I looked for the thickness of a film with (110) faces at which AlN (zinc blende) has a band gap of 2.423 eV, allowing 0.010 eV either way, using LDA in VASP. The structures were not relaxed in these calculations but had been relaxed with PBE before. The calculations can only be carried out at 6.2, 9.3, 12.4 and 15.6 Å, so the answer is limited to these settings.

At 9.3 Å, the first calculation gave 2.551 eV. This value is too high. As one run does not show which way to go, I tried 12.4 Å next, which gave 2.643 eV. This step went in the wrong direction, so I tried 6.2 Å on the other side. The result was 2.425 eV. As this is within the tolerance, no further runs were needed. The search took three runs in total.

The following table summarises each run in turn, from first to last.

| thickness (Å) | band gap (eV) |
|---|---|
| 9.3 | 2.551 |
| 12.4 | 2.643 |
| 6.2 | 2.425 |